### Finding the biaxial strain in the (001) plane that gives Pt2SiGe (Pmc2_1) a chosen volume per atom

Problem: find the biaxial strain in the (001) plane for which the calculated volume per atom of Pt2SiGe (Pmc2_1) lies within 0.009 Å³ of 16.107 Å³. Method: PET-OMat-S, in UPET 0.3.1. Only the following settings are available for runs: -0.5, 0, +0.5 and +1 %.

The run at 0 % comes first and gives 16.087 Å³. Our current result is too low. We know that stretching a crystal usually gives it more volume, and this tells us to move to +1 %. There the value is 16.189 Å³. The target lies between the results at 0 % and +1 %, so we try +0.5 %, which lies between them. It gives 16.134 Å³. Between 0 % and +0.5 %, which are adjacent settings, the result crosses the target of 16.107 Å³. Neither of them is within the tolerance, however. Of the two, 0 % comes closest with 16.087 Å³. Drawing a straight line between the two results, we would expect the target at about +0.21 %.